## Looking through crystals that contain niobium for a given density of states near the Fermi level

Which of these 10 crystals that contain niobium has a density of states near the Fermi level of 0.92 states/eV per atom, within 0.03 states/eV per atom? We find out by running r2SCAN+SOC in the unnamed code on one candidate at a time.

The mean atomic mass is known for each crystal, and we list it below:

```
candidate	structure	mean atomic mass (u)
Ti3NbN4	Pmmm	36.6
HfNbN2	Pmm2	74.9
NbSiC	P4/nmm	44.3
NbMoSi	Fmmm	72.3
NbVN2	Pmm2	43.0
HfTaNbC3	Imm2	81.4
Ti2Nb4C3	P-3m1	55.9
TiNbAl4	Amm2	41.5
Nb3AgPtW3	Pmmm	141.6
TiNb2Ru3	P4/mmm	89.5
```

If we look at earlier results for crystals that contain niobium, a higher mean atomic mass mostly comes with a higher density of states near the Fermi level. We choose the next candidate with that in mind.

We start with Ti3NbN4, and its density of states near the Fermi level comes out at 0.40 states/eV per atom. That lands too low. We choose TiNb2Ru3, which has a higher mean atomic mass of 89.5 u, and get 0.92 states/eV per atom. This crystal fits 0.92 states/eV per atom, and the search ends here after two runs.